This section determines the biaxial strain in the (001) plane at which the density of InAlN2 (Cm) equals 5.483 g/cm³ to within 0.009 g/cm³, using r2SCAN calculations in the unnamed code. The available runs are restricted to -0.75, 0, +0.75 and +1.5 %, and no intermediate settings can be computed.

The first run, at 0 %, gives 5.500 g/cm³.

The current value is too high. It is known that stretching a crystal usually lowers its density. The search therefore moves to +0.75 %, which yields 5.455 g/cm³. No available setting meets the tolerance. The neighbouring settings 0 % and +0.75 % bracket the target of 5.483 g/cm³, and of these 0 % comes closest, with 5.500 g/cm³. Interpolating linearly between them gives an estimate of about +0.28 %.